The task: among 10 crystals of three elements, find one whose shear modulus is 22.8 GPa, within 3.0 GPa. We run MACE-MPA-0+D3(BJ) in MACE for one crystal at a time.

First, the volume per atom of every candidate. Earlier calculations give these values:

```
candidate  structure  volume per atom (Å³)
Zn3CdO4         Amm2                13.819
LiAsBr4         C2/m                26.633
HfGeO4            Pc                10.519
Li8SnO6       P6_3cm                 9.944
ZnSn7O8         I4mm                17.703
GaIn5As6          Pm                27.775
ZrGeO4       P-42_1m                11.281
YNbO4           P2_1                12.226
B4PN3          P-43m                 7.450
Li4I3Cl         P3m1                28.110
```

Earlier results for crystals of three elements link the two properties the opposite way: a larger volume per atom mostly comes with a lower shear modulus. This holds for crystals of three elements, and we use it to guide the choice. First candidate: HfGeO4. Its shear modulus is 84.8 GPa. The result is too high. We move to a larger volume per atom and take LiAsBr4 (26.633 Å³). It gives 9.8 GPa. Too low. The next candidate should have a smaller volume per atom. We choose ZnSn7O8, whose volume per atom is 17.703 Å³, and get 19.4 GPa. Draw a straight line through the last two results. It reaches the target near a volume per atom of 14.540 Å³. The closest remaining candidate is Zn3CdO4 (13.819 Å³), and it gives 23.8 GPa. That is close enough to 22.8 GPa. This crystal is the one we wanted.